Matching a target electron affinity within a set of films that contain zinc

We search 12 films that contain zinc for one with an electron affinity of 4.289 eV to within 0.040 eV, running PW91 calculations in GPAW 26.7.0 one candidate at a time. We took structures that had already been relaxed with PBEsol. From earlier calculations we already know the band gap of each candidate:

```
candidate            crystal structure                     film  band gap (eV)
ZnHgSeS(11-20)                    P3m1                    4.0 Å          2.294
MgZn2CdO4(010)                       –  11 Å, Cd at the surface          0.681
ZnO(001)                     rock salt                   19.2 Å          0.890
ZnP2(001)                     P4_12_12                   13.8 Å          1.475
ZnHgSe2(11-20)                    P3m1                    8.3 Å          1.290
ZnCdHgSe3(11-20)                  P3m1                    6.3 Å          1.299
Zn2Si2Sb2AsP(11-20)                  –    8 Å, P at the surface          0.393
MgZnO2(010)                          –  11 Å, Mg at the surface          1.744
ZnCdSe2(11-20)                    P3m1                    8.3 Å          1.790
MgZnNF(11-20)                    P-6m2                    7.0 Å          1.379
Zn6Te5Se(100)                       C2                   19.1 Å          1.523
Zn2SeS(11-20)                      R3m                    7.8 Å          2.212
```

We let earlier results for films that contain zinc guide the choice. In those, the ones with a larger band gap mostly have a smaller electron affinity.

The search begins with Zn2SeS(11-20), which gives 3.695 eV. We need to go up, so we try a smaller band gap: ZnP2(001) at 1.475 eV, which gives 3.568 eV. Against expectation, ZnP2(001) ends up further from the target. The band gap is only part of the picture, and the search continues. Since the result is below the target, we pick a crystal with a smaller band gap, namely MgZn2CdO4(010) (0.681 eV). It gives 4.461 eV. Linear estimate from the last two results: a band gap of about 0.834 eV. The nearest remaining candidate is ZnO(001), with 0.890 eV, and it gives 4.263 eV. With this result within the tolerance, we have found our crystal after four runs in total.